Finding the biaxial strain in the (001) plane at which ZrN (rock salt) attains a chosen density

I sought the biaxial strain in the (001) plane at which the density of ZrN (rock salt) reaches 7.59 g/cm³ within 0.02 g/cm³, using r2SCAN calculations in the unnamed code. Calculations can be carried out only at the following settings: -3, -2, -1 and 0 %.

The first run, at 0 %, gave 7.25 g/cm³.

It is known that stretching a crystal usually lowers its density. As my value so far was too low, I moved to -2 %, where the calculation gave 7.48 g/cm³.

A straight line through the last two runs reaches the target at about -3.0 %. The nearest available setting is -3 %, which gave 7.60 g/cm³.

With this value inside the tolerance, I stopped the search after three runs in total.